Share of Li replaced by Na needed to reach a target formation energy in Li3TlTe3 (Pm-3m)

For Li3TlTe3 (Pm-3m), the question is which share of Li replaced by Na gives a formation energy of -0.5659 eV/atom, within 0.0020 eV/atom. Calculations with MACE-MPA-0, run in MACE, are used to answer it. The data set covers the settings 0, 33.3, 66.7 and 100 % and no others.

We begin at 0 %, where the calculation gives -0.5507 eV/atom. The search began at one boundary of the settings, where the value proved too high. Moving to the only side left, it tries 33.3 % and finds -0.5562 eV/atom.

The last two results, joined by a straight line, reach the target at about 92 %. Taking the nearest available setting, 100 %, gives -0.5816 eV/atom. From the last two runs, a linear estimate places the target at roughly 59 %. The next run is at 66.7 %, the closest available setting, and yields -0.5648 eV/atom. This meets the target within the tolerance, and the search stops after four runs.